At which biaxial strain in its plane does the mean nearest-neighbour distance of SnTeSe (single layer) come to 2.833 Å, within 0.002 Å? This question is answered here with PBEsol calculations in GPAW 26.7.0. Only the settings 0, +1.2, +2.4 and +3.6 % were available for the runs.

The search begins at 0 %, where the result is 2.795 Å. It is known that stretching a crystal usually moves its atoms apart. As the current value was too low, this pointed towards +2.4 %, and that run returned 2.820 Å. The last two runs give a straight line that meets the target at roughly +3.6 %, and the run at the closest available setting, +3.6 %, gives 2.832 Å. This meets the target of 2.833 Å within the tolerance, which brought the search to an end.